# Minimum optical phonon frequency of Al2O3 (R-3c) as a function of biaxial strain in the (0001) plane

For Al2O3 (R-3c), the biaxial strain in the (0001) plane is varied until the calculated minimum optical phonon frequency equals 296.00 cm⁻¹ within 0.60 cm⁻¹. All runs use PBEsol in VASP 6.6.1. Only the following settings can be evaluated: -0.8, 0, +0.8 and +1.6 %.

The search begins at 0 %, which gives 300.33 cm⁻¹. With the value too high and only one run available, the correct direction is unknown. A run at −0.8 % gives 304.41 cm⁻¹. Drawing a straight line through the two most recent results gives an estimate of about +0.85 %. At +0.8 %, the nearest setting available, the value is 296.10 cm⁻¹. This satisfies the tolerance, and the search is concluded.

All runs discussed in the preceding text are summarized in the table below, in order of execution.

| strain (%) | min. optical phonon at Γ (cm⁻¹) |
|---|---|
| 0 | 300.33 |
| −0.8 | 304.41 |
| 0.8 | 296.10 |